**Tuning the uniaxial stress of SrCuO2 (Cmcm) by strain along [010] under uniaxial stress**

The question is which strain along [010] under uniaxial stress brings the uniaxial stress of SrCuO2 (Cmcm) to 2.462 GPa, within 0.300 GPa. It is answered with HSE06 in the unnamed plane-wave code. Values are available at -2, -1, +1 and +2 %. Other settings have no entries.

We start at +1 %. This gives 1.246 GPa. So far the result is too low. We know that more stretching needs more tensile stress. This points to +2 %, which gives 2.432 GPa. This is within the tolerance. The search ends here.